Locating a crystal with a set longitudinal speed of sound among crystals that contain sulfur

Sought: one of 8 crystals that contain sulfur with a longitudinal speed of sound of 3.480 km/s, within 0.050 km/s. Candidates are calculated one at a time with PET-OMAD-S in UPET 0.3.1. The volume per atom of each candidate, known from earlier calculations, is listed below.

| candidate | structure | volume per atom (Å³) |
|---|---|---|
| CuInS2 | P-4m2 | 20.771 |
| Zn4Cd6TeSe3S6 | P1 | 24.099 |
| Mg2CdHg3S6 | Cm | 24.224 |
| CdS | rock salt | 19.727 |
| CdAg2SnTe3S | Cc | 30.329 |
| Ca2CdSnS4 | P4/mmm | 21.995 |
| Zn2CdSe2S | I-4m2 | 23.015 |
| Cu4Bi3SbS8 | Pm | 20.855 |

For crystals that contain sulfur, earlier results link a larger volume per atom to a lower longitudinal speed of sound in most cases. The choice follows this rule. For CdAg2SnTe3S, the first candidate, the longitudinal speed of sound is 3.201 km/s. The value lies below the target, so Zn4Cd6TeSe3S6 is chosen for its smaller volume per atom, 24.099 Å³. It yields 4.115 km/s. The value lies above the target, so Mg2CdHg3S6 is chosen for its larger volume per atom, 24.224 Å³. It yields 3.796 km/s. The three runs ended without a result for 3.480 km/s. No untried candidate has a volume per atom between 24.224 Å³ and 30.329 Å³, the range in which the results and the search rule place the wanted crystal. The closest was CdAg2SnTe3S, with 3.201 km/s.